# Screening crystals that contain thallium for a target density

Using VASP with PBE, the density is calculated for one of 11 crystals that contain thallium after another, until one comes within 0.1 g/cm³ of 7.5 g/cm³. The table below gives the known mean atomic mass for each candidate.

```
candidate            mean atomic mass (u)
LiTlSe2 (P-4m2)                      92.3
MgTl (CsCl type)                    114.3
Tl3MoSb2 (P4/mmm)                   158.8
Al7Tl (Pm-3m)                        49.2
CsTl3 (Cu3Au type)                  186.5
RbTl2N (P6_3/mmc)                   127.1
MgTl2 (cubic Laves)                 144.4
CaTl2 (P4/nmm)                      149.6
Tl2Sn2H5 (P6/mmm)                    72.4
RbTlS (P3m1)                        107.3
TlI (CsCl type)                     165.6
```

Earlier results for crystals that contain thallium show that those with a higher mean atomic mass mostly have a higher density, which helps guide the choice.

Starting with MgTl2, the calculation gives 7.7 g/cm³.

Since the result is above the target, a crystal with a lower mean atomic mass comes next. RbTl2N, at 127.1 u, gives 7.6 g/cm³.

The result falls within the tolerance, so this crystal is the answer and no more candidates need checking.